We seek, among 12 crystals that contain titanium, a crystal whose transverse speed of sound is 2.33 km/s to within 0.10 km/s. Each candidate is calculated in turn using PET-OMat-S in UPET 0.3.1.

For each candidate, the mean nearest-neighbour distance from earlier calculations is:

| candidate | structure | mean nearest-neighbour distance (Å) |
|---|---|---|
| Ti3V2C2N3 | R3m | 2.09 |
| TiRuWC | P6_3mc | 2.27 |
| HfTiCrN3 | I4mm | 2.06 |
| ZrTi3B8 | P6/mmm | 1.97 |
| Ti6AgAu | Fm-3m | 2.88 |
| ZrHfTi2Si8 | C222 | 2.60 |
| Ti2TaCo3 | Cm | 2.48 |
| Ti2CuRh | P4mm | 2.61 |
| TiMo3 | P4/mmm | 2.73 |
| TiAl2 | fluorite | 2.69 |
| TiVN2 | P4/mmm | 2.10 |
| Ti2TaAl12Mo | P4/mmm | 2.71 |

Earlier results for crystals that contain titanium show that those with a larger mean nearest-neighbour distance mostly have a lower transverse speed of sound. This guides the choice of the next candidate.

A first calculation, for Ti2TaAl12Mo, yields a transverse speed of sound of 4.22 km/s.

The result exceeds the target. We therefore choose Ti6AgAu, whose mean nearest-neighbour distance is larger (2.88 Å), and obtain 1.91 km/s.

The result is below target, so a smaller mean nearest-neighbour distance is called for. TiMo3 has 2.73 Å and comes out at 2.36 km/s.

This is the required crystal. The search took three runs.